Among 11 crystals that contain lead, one with a maximum zone-centre phonon frequency without LO shift of 730.0 cm⁻¹ within 20.0 cm⁻¹ is sought. Each candidate is calculated separately using PBEsol in the unnamed plane-wave code. From earlier calculations, the volume per atom of each candidate is known. The values are given in the following table.

```
candidate              volume per atom (Å³)
LuNbPb2O6 (Fm-3m)                    14.079
Ba2ZrPbO6 (I4/m)                     14.997
Zr2SnPbO6 (P4/mmm)                   14.141
Zn5PbTe5S (P3m1)                     28.584
Ti3Pb2O8 (C2/m)                      13.522
BaTa2Al2Pb3O12 (I4mm)                12.288
LiPbBO4 (I-4)                        11.685
BaZr2PbO6 (P4/mmm)                   14.409
ZnPbSeS (P4/mmm)                     22.677
Li2SiPb (P6_3/mmc)                   21.719
Au2Pb3O5F2 (I4/mmm)                  15.357
```

Earlier results for crystals that contain lead show that those with a larger volume per atom mostly have a lower maximum zone-centre phonon frequency without LO shift. This was used to guide the choice.

Starting with LuNbPb2O6, the calculated maximum zone-centre phonon frequency without LO shift is 835.6 cm⁻¹. Because the result is too high, Au2Pb3O5F2 is calculated next, as its volume per atom of 15.357 Å³ is larger. It gives 598.2 cm⁻¹. A straight line through the last two results puts the target at a volume per atom of about 14.647 Å³. Of the candidates left, BaZr2PbO6 comes nearest, with 14.409 Å³, and it gives 738.0 cm⁻¹. The result matches the target of 730.0 cm⁻¹, so this is the crystal sought. The search took three runs.